Using the biaxial strain in the (010) plane to bring the volume per atom of In5Sb2As2P (Cm) to a chosen value

The question was at which biaxial strain in the (010) plane the volume per atom of In5Sb2As2P (Cm) would reach 30.54 Å³, within 0.07 Å³, and we answered it with PET-OMat-S calculations in UPET. Only the settings -3.6, -2.4, -1.2 and 0 % are admissible for the calculations.

At 0 %, the starting point, the calculation gave 31.56 Å³. Since stretching a crystal usually gives it more volume, and our value was too high, we went to −2.4 % next. It came out at 30.57 Å³. That fell inside the tolerance, and we were done after two runs.